This section determines the biaxial strain in the (001) plane that brings the mean nearest-neighbour distance of AlN (zinc blende) to 1.9016 Å within 0.0010 Å. The calculations use r2SCAN in the unnamed plane-wave code. Our calculations admit no settings other than -1.6, -0.8, 0, +0.8 and +1.6 %.

We begin at 0 % and obtain 1.8922 Å.

So far the value is too low. Given that stretching a crystal usually moves its atoms apart, the search turns to +0.8 %, where the calculation yields 1.8969 Å.

A straight line through the two latest runs meets the target near +1.60 %. The closest setting on offer is +1.6 %. It returns 1.9015 Å.

The value falls within the tolerance, which concludes the search.